Calculations with PET-MAD-S 1.6 in UPET 0.3.1 determine the biaxial strain in the (001) plane at which the maximum zone-centre phonon frequency without LO shift of Li5CuSO2 (P4/mmm) comes to 652.2 cm⁻¹, within 0.6 cm⁻¹. The choice of setting is restricted to -1.2, 0, +1.2 and +2.4 %.

At -1.2 %, the first result is 648.4 cm⁻¹. With the first run at an extreme setting giving too low a value, the search can continue on one side only. It continues with 0 %, which gives 652.5 cm⁻¹. At 0 %, 652.5 cm⁻¹ meets the target of 652.2 cm⁻¹, after two runs. Between the runs, interpolation gives 652.2 cm⁻¹ at about -0.09 %.